The volume per atom of Zr3HfO8 (I-42m) depends on the pressure, and PBEsol runs in the unnamed code are used to find where it reaches 10.88 Å³, within 0.03 Å³. The set of permitted settings is limited to 0, 3, 6 and 12 GPa.

The initial run is made at 0 GPa and gives 11.05 Å³. 3 GPa is chosen next because the value is too high and pressure lowers the volume per atom. The calculation returns 10.89 Å³. With this result inside the tolerance, the workflow finishes after two runs.